This section concerns the biaxial strain in the (001) plane needed for the volume per atom of PdPtSe4 (P2_1/c) to reach 21.97 Å³, within a tolerance of 0.03 Å³. I ran rev-vdW-DF2 calculations in VASP at successive settings. Calculations can be carried out only at the following settings: -1, -0.5, 0, +0.5 and +1 %.

I began at 0 % and obtained 22.26 Å³. Given that stretching a crystal usually gives it more volume, and that the value so far was too high, the appropriate next setting was −1 %. At this setting I found 21.91 Å³. The target lies between the results at −1 % and 0 %, so I next ran at −0.5 %, between the two, and obtained 22.08 Å³. Neither −1 % nor −0.5 % brought the result within the tolerance, although these adjacent settings bracket the target of 21.97 Å³. The best of the two is −1 %, at 21.91 Å³. By linear interpolation, the target would be met at approximately −0.82 %.